I looked for a crystal with a volume per atom of 52.47 Å³, within 1.00 Å³, among 10 crystals that contain rubidium, working through them one at a time with PBE in VASP.

The mean atomic mass, which did not need calculating, is given for each candidate in the table below.

\begin{tabular}{lrr}
\hline
candidate & structure & mean atomic mass (u) \\
\hline
RbNiP3O9 & R3 & 27.2 \\
CsRbSn2Cl6 & P4/mmm & 66.8 \\
RbMg2AsS & I-4m2 & 48.2 \\
RbKGeF6 & P3m1 & 34.6 \\
Rb7CrP4 & Pmn2\_1 & 64.5 \\
CsRb & P4/mmm & 109.2 \\
Rb2TaNbO6 & P4/mmm & 54.1 \\
Rb2Te & antifluorite & 99.5 \\
RbTiCuN2 & P-4m2 & 45.0 \\
Rb4InAgH8 & Cmmm & 40.9 \\
\hline
\end{tabular}

The choice was guided by earlier results for crystals that contain rubidium, where those with a higher mean atomic mass mostly also have a larger volume per atom.

My first choice was CsRbSn2Cl6, and its volume per atom turned out to be 35.55 Å³.

That is too low, so next I took a crystal with a higher mean atomic mass: Rb2Te, whose mean atomic mass is 99.5 u. It gave 53.10 Å³.

This is therefore the crystal the search was meant to find, reached after two runs.